**Screening crystals of the CsCl type that contain nickel by mean nearest-neighbour distance**

We look for a crystal among 12 crystals of the CsCl type that contain nickel whose mean nearest-neighbour distance is 2.4171 Å, within 0.0200 Å. The mean nearest-neighbour distance is calculated with PBEsol, using VASP, for one candidate after the other. We already have the mean atomic mass for all candidates, as listed below.

| candidate | mean atomic mass (u) |
|---|---|
| NiPt | 127 |
| NiSi | 43 |
| AlNi | 43 |
| MgNi | 41 |
| NiHg | 130 |
| ScNi | 52 |
| ZrNi | 75 |
| NiPd | 83 |
| BeNi | 34 |
| NiB | 35 |
| YNi | 74 |
| LiNi | 33 |

For crystals of the CsCl type that contain nickel, a higher mean atomic mass has mostly gone together with a larger mean nearest-neighbour distance in earlier results, and this helps us decide which candidate to try. A first calculation for NiPd gives 2.5398 Å. Too high. The next choice is ScNi, with a lower mean atomic mass of 52 u, and it yields 2.7056 Å. The result for ScNi moved away from the target, against the rule of thumb. So the mean atomic mass is not all that counts. The search goes on. Since the result is above the target, we look for a lower mean atomic mass. LiNi, at 33 u, gives 2.4032 Å. The search ends here, as this crystal matches what we were looking for.